# Finding the strain along [11-20] under uniaxial stress at which PtSnS4 (P3m1) reaches a set volume per atom

The aim is the strain along [11-20] under uniaxial stress at which the volume per atom of PtSnS4 (P3m1) comes to 20.42 Å³, within 0.01 Å³. The runs use PBE+D3(BJ) in GPAW. No setting other than -2.4, -1.6, -0.8 and 0 % can be run.

Run one, at 0 %: 20.47 Å³. The value so far is too high. Since stretching a crystal usually gives it more volume, the next run uses −0.8 %, which gives 20.41 Å³. That result meets the target of 20.42 Å³ within the tolerance. The search stops after two runs. Interpolating between the runs places exactly 20.42 Å³ at about −0.667 %.